Searching crystals of three elements for a chosen formation energy

Here we look for a crystal with a formation energy of -2.929 eV/atom, within 0.100 eV/atom, among 15 crystals of three elements. One candidate at a time is calculated with SevenNet-0 using SevenNet 0.13.0.

As a starting point, the known mean atomic mass of every candidate is listed in the table below.

```
candidate             mean atomic mass (u)
KInPt (half-Heusler)                116.33
Hf2GeO6 (P-3m1)                      58.40
In2Cu3Sb (Amm2)                      90.34
YMnAs2 (P4/nmm)                      73.42
Ca2ZnF6 (Immm)                       28.84
ZrNb3O8 (P2/m)                       41.49
SiGe2Sn (R3m)                        73.01
Zr4HfSe10 (I4/m)                     88.87
K3LaI6 (Fm-3m)                      101.76
Ca2SiO4 (P6_3mc)                     24.61
Nb4CN3 (Cmmm)                        53.21
LiAuO2 (C2/c)                        58.98
Ni3RuSi4 (Pm)                        48.69
Cu2ICl (P3m1)                        72.36
GaIn4As5 (Imm2)                      90.36
```

Among crystals of three elements, those with a higher mean atomic mass have mostly shown a higher formation energy in earlier results. That rule guides the choice here.

Starting with LiAuO2, the calculation yields -0.867 eV/atom. The value lies above the target. A crystal with a lower mean atomic mass is therefore next: Ca2SiO4, whose mean atomic mass is 24.61 u. It gives -2.886 eV/atom. Here we have found the crystal we wanted, after two runs.